To find the pressure that brings the volume per atom of TaNbC2 (P-3m1) to 12.51 Å³, within a tolerance of 0.03 Å³, a sequence of PBEsol calculations was run with VASP 6.6.1. In practice this question can only be addressed at 0, 4, 8, 12 and 16 GPa, since these are the only settings at which runs are possible.

The opening run is made at 12 GPa and returns 12.36 Å³. The result so far was too low, and since pressure lowers the volume per atom, the next run used 8 GPa, which gave 12.53 Å³. The result is therefore close enough to the target, and the search concluded after two runs. An interpolation between the runs places the exact value of 12.51 Å³ at about 8.47 GPa.